This search concerns 13 crystals that contain aluminium, of which one with an effective hole mass within 0.070 mₑ of 0.554 mₑ is to be found. Each candidate is evaluated separately in VASP 6.6.1 with LAK.

The table below lists the band gap of the candidates, as determined in earlier calculations.

| candidate | band gap (eV) |
|---|---|
| MgHfAl2O6 (P4/mmm) | 2.9 |
| YAlN2 (P4/mmm) | 0.9 |
| Al4PN3 (Pm-3m) | 1.4 |
| YSc2Al2N5 (R3m) | 0.9 |
| AlGa3Sb4 (Cm) | 0.4 |
| InAlN2 (P3m1) | 1.6 |
| AlCuO2 (R-3m) | 2.2 |
| Al2InAs3 (P3m1) | 1.5 |
| Al4Sb3As (P-43m) | 1.2 |
| BaZrAl2O6 (P4/mmm) | 2.1 |
| Al3Sb2As (P3m1) | 0.9 |
| Al2InP3 (P3m1) | 2.0 |
| Al2InSb3 (P3m1) | 1.0 |

Among crystals that contain aluminium, a larger band gap has mostly been found together with a larger effective hole mass in earlier results, and the search is guided accordingly.

Al2InSb3 was calculated first and yielded 0.149 mₑ. As the last result is too low, Al4PN3, with a larger band gap (1.4 eV), was calculated next and gave 0.446 mₑ. A linear estimate from the last two points places the target near a band gap of 1.5 eV. The closest remaining candidate is Al2InAs3, at 1.5 eV, which yielded 0.243 mₑ. The result for Al2InAs3 moved away from the target, contrary to the rule of thumb, so the band gap is evidently not the only factor. The search continues. To bring the value up, the next pick had a larger band gap. It was InAlN2, whose band gap was 1.6 eV, and the result was 0.546 mₑ. This crystal reproduces 0.554 mₑ within the tolerance and is therefore the one that was looked for.